Searching crystals that contain copper for a target formation energy

We search 13 crystals that contain copper for a formation energy of −0.315 eV/atom, with a tolerance of 0.020 eV/atom. Candidates are calculated one by one using PBEsol in GPAW. Previous calculations provide the volume per atom of each candidate. The table lists them.

```
candidate	volume per atom (Å³)
Al6Cu2Ru (P-3m1)	16.092
Cu6MoSnS8 (Pm)	18.385
NbCu3Se4 (I-42m)	21.300
Al2CuRu (Cmme)	13.190
Ti3Ga2Cu3B (Amm2)	13.251
KCuTe (P4/nmm)	26.140
AlCuMo2Se8 (P2)	19.658
Cu5Ir3 (Cmm2)	12.653
Zr2Cu (I4/mmm)	18.672
Cu3AuSn4 (C2/m)	19.364
Al2Cu (P2/m)	14.269
CuRh (Cmmm)	12.925
NiCuTe2 (R-3m)	18.664
```

For crystals that contain copper, earlier results link a larger volume per atom to a lower formation energy in most cases. The choice of candidates follows this rule.

1. First we calculate CuRh: the formation energy is 0.163 eV/atom.
2. This is too high, so the next candidate has a larger volume per atom: NbCu3Se4, with 21.300 Å³. It gives −0.310 eV/atom.

The result matches the target of −0.315 eV/atom, so this is the crystal sought. The search ends after two runs.